Which biaxial strain in the (0001) plane gives CaMg2Sb2 (P-3m1) the wanted c-axis lattice thermal conductivity at 300 K

This search sought the biaxial strain in the (0001) plane giving CaMg2Sb2 (P-3m1) a c-axis lattice thermal conductivity at 300 K of 3.3 W/(m K), within 0.1 W/(m K). All runs used PET-OMat-S with UPET. Runs were possible only at 0, +1, +2 and +3 %.

The search started at 0 %, which gave 4.2 W/(m K).

Since the opening run sat at the edge of the available settings and came out too high, only one direction was left to search. +1 % followed and returned 3.8 W/(m K).

The last two results, joined by a straight line, pointed to about +2.2 %. The nearest setting was +2 %, which gave 3.3 W/(m K).

The tolerance was met at this point, and the search for 3.3 W/(m K) was complete.